Searching crystals that contain indium for a given effective electron mass

Goal: find, among 12 crystals that contain indium, a crystal with an effective electron mass of 0.263 mₑ, within 0.010 mₑ. We run r2SCAN in the unnamed plane-wave code on one candidate at a time. The structures themselves were relaxed beforehand with PBE.

The table below collects the band gap of the candidates, as found in earlier calculations.

```
candidate,structure,band gap (eV)
AlInO3,R3,2.93
Mg2Al3InO8,Cm,3.52
MgAlInS4,Imma,2.06
Al3GaInAs5,R3m,0.77
MgZnAl3InO8,Cm,3.17
ScAl2InN4,Pm,2.54
YIn2BN4,I4/mmm,0.65
AlInAsP,R3m,1.53
Sc2GaInO6,Cm,3.65
AlInO3,R3m,2.65
Ga2In3As2P3,Cm,0.60
Al2Ga3InN6,Cm,2.08
```

So to pick the next candidate, we lean on what earlier results show for crystals that contain indium: those with a larger band gap mostly have a larger effective electron mass. We begin with AlInAsP and get an effective electron mass of 0.107 mₑ. Since the result is below the target, we pick AlInO3 (R3) with its larger band gap of 2.93 eV. That gives 0.286 mₑ. From a straight line through the last two results, the target sits at about 2.75 eV in band gap. Nearest of the remaining candidates is AlInO3 (R3m) (2.65 eV), which gives 0.278 mₑ. A linear estimate from the last two runs points to a band gap of around 2.12 eV. So next is Al2Ga3InN6, at 2.08 eV, and the result is 0.201 mₑ. The linear estimate from the last two results says band gap should be about 2.54 eV. We take ScAl2InN4, with 2.54 eV, the closest left, and get 0.267 mₑ. That matches the target of 0.263 mₑ within the tolerance, so this crystal is the one we wanted.